Using PBE in GPAW, we calculated the ionisation energy for one candidate at a time in order to find which of 10 films that contain germanium reaches 4.54 eV within 0.20 eV. Prior calculations have established the mean nearest-neighbour distance of all the candidates, and we summarise them as follows.

```
candidate        crystal structure                    film  mean nearest-neighbour distance (Å)
TiPtGe(110)           half-Heusler                   4.2 Å                                 2.48
GeO2(0001)                       –  10 Å, O at the surface                                 1.77
KNaGeF6(110)                 F-43m                   8.8 Å                                 1.98
Si2Ge2SnC(010)                  Cm                   3.7 Å                                 2.07
Mg2GeSe3(11-20)              P-3m1                   7.9 Å                                 2.58
Si2GeC(11-20)                  R3m                   3.6 Å                                 1.95
SrCaGe(001)                   Pnma                  13.8 Å                                 3.09
Ge3TeSeS(010)                   Cm                   6.0 Å                                 2.48
GeSnSe2(11-20)                 R3m                   6.2 Å                                 2.58
Si3Ge3SnC(010)                  Cm                   7.6 Å                                 2.19
```

For films that contain germanium, previous calculations indicate that those with a larger mean nearest-neighbour distance mostly have a lower ionisation energy, and the next candidate was chosen on this basis.

The initial candidate was Si2GeC(11-20), whose ionisation energy came out at 5.01 eV. Since the value was too high, Si2Ge2SnC(010) was calculated next, its mean nearest-neighbour distance of 2.07 Å being larger. The result was 4.80 eV. A linear estimate based on the two latest results puts the target near a mean nearest-neighbour distance of 2.22 Å. The nearest remaining candidate is Si3Ge3SnC(010), with 2.19 Å, which yielded 4.50 eV. This crystal thus satisfies the target of 4.54 eV and concludes the search.